Biaxial strain in the (0001) plane as a means of setting the volume per atom of HgZnTe2 (R3m)

The aim is to determine the biaxial strain in the (0001) plane for which HgZnTe2 (R3m) attains a volume per atom of 31.53 Å³, within a tolerance of 0.05 Å³. The calculations are carried out in LAMMPS 22 Jul 2025 with Stillinger-Weber. Calculations are available only at the following settings: 0, +1, +2 and +3 %.

The initial setting is 0 %, and the corresponding result is 30.88 Å³.

So far the result is too low. It is known that stretching a crystal usually gives it more volume. The search therefore moves to +2 %, which yields 31.52 Å³. The deviation from the target is within the tolerance, and the search stops here.